We want the transverse strain of Si4Ge5Sn (I-4m2) to be −0.297 %, within 0.030 %. The question is which strain along [110] under uniaxial stress gives this. Calculations with PBEsol in VASP answer it. A calculation is possible at -1, -0.5, +0.5 and +1 %, but at no other setting.

Start with −1 %. The calculation returns 0.289 %. We have a value that is too high. It is known that a crystal that is stretched in one direction usually shrinks across it. This points to +0.5 % as the next setting. That run gives −0.140 %. A linear estimate from the last two runs gives about +1.05 %. The nearest available setting is +1 %. There we get −0.277 %. The run at +1 % gives −0.277 %, within the tolerance. The answer is +1 %, found after three runs.